One at a time, 10 single layers that contain sulfur are calculated with PBE+D3(BJ) in VASP until one shows an effective hole mass of 0.23 mₑ, within 0.01 mₑ.

Listed below is the minimum direct gap of each candidate, taken from earlier calculations.

```
candidate    minimum direct gap (eV)
GeS2                           1.677
Zr2HfSnS8                      1.232
ZrSnSe3S                       0.995
Hf4TiS10                       0.644
WMo2Se2S4                      1.721
ZrHf3S8                        1.141
SnS2                           1.834
WMo2Se4S2                      1.626
SiS2                           2.263
Hf2Sn2Se5S3                    1.249
```

Among single layers that contain sulfur, a larger minimum direct gap has mostly gone with a larger effective hole mass in earlier results, and this guides the search. The search starts with ZrHf3S8, which gives 0.25 mₑ. Since the result is too high, the next candidate has a smaller minimum direct gap. This is ZrSnSe3S, at 0.995 eV, and it gives 0.29 mₑ. The result for ZrSnSe3S went the wrong way, which shows that the minimum direct gap is not the only thing that counts. The search continues from here. Next, because the value is too high, comes Hf4TiS10, whose minimum direct gap of 0.644 eV is smaller. Its result is 0.23 mₑ. Since this is within the tolerance of the target value, this crystal is the one that was looked for, found after three runs.